### Search over the biaxial strain in the (11-20) plane for a target strain normal to the plane of HgTe (P3_221)

For HgTe (P3_221), the biaxial strain in the (11-20) plane giving a strain normal to the plane of -0.8 % (within 0.2 %) is determined by a series of optB88-vdW runs in VASP. Calculations are available for -2, -1, +1 and +2 % only.

Starting at +2 %, a value of -1.4 % is obtained. So far the value is too low. +1 % is tried next, since a crystal that is stretched in a plane usually gets thinner across it. It gives -0.7 %. This result lies within the tolerance, so no further runs are made. For exactly -0.8 %, interpolation between the runs suggests a setting of about +1.14 %.